Aim: among 9 crystals that contain silicon, find one with a maximum instantaneous d-shell moment of 2.69 μB, within 0.07 μB. Candidates are calculated one by one with PBEsol+DMFT in w2dynamics. All crystal structures had been relaxed with another method, PBEsol, before these runs. The calculations assume a paramagnet at 600 K.

The maximum lasting d-shell moment of every candidate is known from earlier calculations and listed below.

| candidate | max. lasting moment of a d shell (μB) |
|---|---|
| Zn2CdCo6Si3 (Cmmm) | 0.2 |
| BaMn2Si2 (I4/mmm) | 2.1 |
| Fe6SiGe2 (P-62m) | 1.7 |
| Mn4Si3Ge (R3) | 0.8 |
| MnRh2Si (I4/mmm) | 3.8 |
| Fe6SiPb (R-3m) | 2.3 |
| TiMnCo4Si2 (P4/nmm) | 3.3 |
| Mn3Si (Fm-3m) | 2.2 |
| FeCo3Si2 (P3m1) | 1.0 |

The choice is guided by earlier results for crystals that contain silicon: a larger maximum lasting d-shell moment has mostly come with a larger maximum instantaneous d-shell moment. Starting with Zn2CdCo6Si3, the calculated maximum instantaneous d-shell moment is 1.32 μB. To go up, the next choice is Mn3Si, whose maximum lasting d-shell moment of 2.2 μB is larger. It gives 2.70 μB. The result meets the target of 2.69 μB, which ends the search with this crystal.